**Searching among crystals of three elements for a given mean nearest-neighbour distance**

One at a time, 10 crystals of three elements are calculated with LDA in CP2K 2026.2 until one has a mean nearest-neighbour distance of 2.555 Å, within 0.030 Å. The table lists the known mean atomic mass of every candidate.

| candidate | mean atomic mass (u) |
|---|---|
| Tl3Br2Cl (P-6m2) | 134.73 |
| InBP2 (R3m) | 46.89 |
| B4SbAs3 (P-43m) | 48.72 |
| Cd5Te4S (R3m) | 110.45 |
| CrMoSe4 (P-6m2) | 77.31 |
| AlBP2 (R3m) | 24.93 |
| Ni2SbTe2 (P6_3/mmc) | 98.87 |
| Zn4Se3S (Pm-3m) | 66.31 |
| Si2Ge3Sn (Cm) | 65.46 |
| LaTi2O6 (I-42m) | 36.74 |

In earlier results for crystals of three elements, mean atomic mass and mean nearest-neighbour distance mostly rise together, a higher mean atomic mass coming with a larger mean nearest-neighbour distance. The next candidate is chosen accordingly.

The first result, for LaTi2O6, is 1.981 Å. Too low. Moving to a higher mean atomic mass, the next candidate is Ni2SbTe2 (98.87 u), which yields 2.555 Å. This is the crystal that was looked for, and the search ends.